# Finding the biaxial strain in the (001) plane that gives Si4GeC3 (P-43m) a chosen density

Aim: find the biaxial strain in the (001) plane at which Si4GeC3 (P-43m) has a density of 3.67 g/cm³, within 0.01 g/cm³. Method: HSE03, run in the unnamed code. Runs are possible only at -1.6, -0.8, 0, +0.8 and +1.6 %.

The first run, at 0 %, gives 3.63 g/cm³. So far the result is too low. It is known that stretching a crystal usually lowers its density. The search therefore moves to −1.6 %, which gives 3.71 g/cm³. On a linear estimate the target lies at about −0.80 %. The nearest setting that can be used is −0.8 %. It gives 3.67 g/cm³. This lies close enough to the target of 3.67 g/cm³, and the search stops after three runs.